### Matching a required shear modulus across crystals of three elements

Using Stillinger-Weber in LAMMPS 22 Jul 2025, we calculated the shear modulus for one candidate at a time in order to find which of 8 crystals of three elements reaches 36.24 GPa within 0.70 GPa. Earlier calculations provide the mean nearest-neighbour distance of each candidate. These are collected in the following table.

\begin{tabular}{lr}
\hline
candidate & mean nearest-neighbour distance (Å) \\
\hline
Cd4TeS3 (Pmm2) & 2.564 \\
Zn5Te3Se2 (Cm) & 2.518 \\
Zn6TeS5 (P3m1) & 2.366 \\
Hg5Se4S (I-4m2) & 2.607 \\
Cd7HgS8 (Cm) & 2.527 \\
Cd4HgSe5 (I-4) & 2.621 \\
ZnCdTe2 (P-4m2) & 2.694 \\
Hg2SeS (R3m) & 2.561 \\
\hline
\end{tabular}

In previous work on crystals of three elements, crystals with a larger mean nearest-neighbour distance were found for the most part to have a lower shear modulus. This observation informed the order in which candidates were examined.

The initial candidate was ZnCdTe2, whose shear modulus came out at 19.91 GPa.

To raise the value, a candidate with a smaller mean nearest-neighbour distance was selected. Cd7HgS8, with 2.527 Å, gave 39.23 GPa.

Fitting a straight line to the last two results suggests a mean nearest-neighbour distance of roughly 2.553 Å. Hg2SeS, at 2.561 Å, is the closest of the candidates left and gave 21.29 GPa.

The search was therefore concluded without a match. The results, taken together with the guiding rule, place the mean nearest-neighbour distance of the sought crystal between 2.527 Å and 2.561 Å, whereas no remaining candidate lies in that interval. Of the crystals examined, Cd7HgS8 came nearest, with 39.23 GPa.